This search asks at which biaxial strain in the (100) plane the minimum direct gap of NaSbBr2Cl2 (Pm) reaches 2.044 eV, within 0.006 eV. PBE+D3(BJ) calculations in VASP 6.6.1 answer it. A run is possible at 0, +1, +2 and +3 %, and at no setting in between or beyond.

The first run, at 0 %, gives 2.164 eV. A value that is too high at the outermost setting leaves only one direction open. The search therefore tries +2 % next and obtains 2.107 eV.

The result approaches the target but stops short, so we push on to +3 % and get 2.043 eV. This lies within the tolerance, so the search stops.